Calculations with r2SCAN in GPAW 26.7.0, one candidate at a time, are used to find which of 11 crystals of space group Pnma has a band gap of 4.8 eV, within 0.1 eV.

Before the search, we gather the formation energy of each candidate from earlier calculations into a table.

| candidate | formation energy (eV/atom) |
|---|---|
| CaH2 | −0.665 |
| ZnSbS | −0.378 |
| ZrSi | −0.992 |
| Ba2CdS3 | −1.915 |
| TiNiGe | −0.708 |
| Cu2Ge | 0.107 |
| CuPSe | −0.185 |
| FeB2 | −0.112 |
| BiSeI | −0.567 |
| BiSI | −0.581 |
| SrHfO3 | −3.645 |

Earlier calculations on crystals of space group Pnma show that the band gap mostly decreases as the formation energy increases. This rule, which we apply only to crystals of space group Pnma, guides the choice. The first candidate is CuPSe, and its band gap comes out as 0.0 eV. We are below the target, so we move to Ba2CdS3, with a lower formation energy of −1.915 eV/atom. Its result is 2.6 eV. The linear estimate from the last two results is a formation energy of about −3.379 eV/atom. We take SrHfO3, whose formation energy of −3.645 eV/atom is nearest, and obtain 4.8 eV. Since this crystal meets the target, the search is finished after three runs.